To find the biaxial strain in the (110) plane that brings the band gap of ZrO2 (P4_2/nmc) to 4.034 eV (within 0.010 eV), I ran a series of PBE calculations with CP2K. Only the following settings are available for the runs: -3.6, -2.4, -1.2 and 0 %.

I started at 0 %, which gives 4.074 eV. Too high on the first try, and that try was already at one end of the range. So the remaining candidates all lie on one side, and the next run uses -2.4 %, giving 3.951 eV. From the last two results, a straight line hits the target at roughly -0.8 %. The nearest setting, -1.2 %, gives 4.029 eV. That is within the tolerance, so the search stops here.